Search over biaxial strain in the (10-10) plane for Nb3Co3SiGe2 (P-62m): the density should come to 8.398 g/cm³ within 0.010 g/cm³. Calculations: PET-OMat-S, UPET 0.3.1. Only the settings -3, -2, -1 and 0 % are open for runs.

Run 1 at -1 % yields 8.316 g/cm³. Current value: too low. It is known that stretching a crystal usually lowers its density. This points to -2 % as the next setting, and it gives 8.396 g/cm³. That is near enough to 8.398 g/cm³, so the search ends after two runs.